Target: a density of 8.239 g/cm³ for InWO4 (Cmmm), within 0.020 g/cm³. Setting: biaxial strain in the (001) plane. Method: PET-MAD-S 1.6 in UPET 0.3.1. Calculations are available only at 0, +1, +2 and +3 %.

The search begins at 0 %, with a result of 8.426 g/cm³.

So far the value is too high. The next setting is +1 %, chosen because stretching a crystal usually lowers its density. It gives 8.332 g/cm³.

A straight line through the last two runs reaches the target at about +2.0 %. The nearest available setting is +2 %. It gives 8.226 g/cm³.

This is within the tolerance of the target, so the search stops.